Which of 12 crystals that contain magnesium has a bulk modulus of 103.48 GPa, within 5.00 GPa? We calculate the bulk modulus with SevenNet-l3i5 in SevenNet, one candidate at a time.

Earlier calculations give us a starting point: the mean nearest-neighbour distance of each candidate, shown in the table below.

<table>
<tr><th>candidate</th><th>structure</th><th>mean nearest-neighbour distance (Å)</th></tr>
<tr><td>MgZnTe2</td><td>P3m1</td><td>2.73</td></tr>
<tr><td>MgGa4CdO8</td><td>F-43m</td><td>2.03</td></tr>
<tr><td>Na4Mg2SeS3</td><td>P1</td><td>2.67</td></tr>
<tr><td>Mg3CdHg2Te6</td><td>Pm</td><td>2.84</td></tr>
<tr><td>MgS</td><td>rock salt</td><td>2.61</td></tr>
<tr><td>Mg2ZrTiO6</td><td>P4/mmm</td><td>2.12</td></tr>
<tr><td>MgZnNi</td><td>Imma</td><td>2.57</td></tr>
<tr><td>MgAl4SnO8</td><td>C2/m</td><td>1.91</td></tr>
<tr><td>Mg2BiSb3O12</td><td>Cmm2</td><td>2.03</td></tr>
<tr><td>MgZnPd</td><td>Imma</td><td>2.69</td></tr>
<tr><td>MgZnPt</td><td>Imma</td><td>2.68</td></tr>
<tr><td>Mg6TeSe2S3</td><td>P4/mmm</td><td>2.66</td></tr>
</table>

We can use what earlier results tell us about crystals that contain magnesium. In these, the ones with a larger mean nearest-neighbour distance mostly have a lower bulk modulus, and this steers the search.

We begin with MgZnTe2, which gives 37.65 GPa. We are too low, which points to a crystal with a smaller mean nearest-neighbour distance. With 2.57 Å, MgZnNi fits, and it gives 103.40 GPa. This is the crystal we were looking for.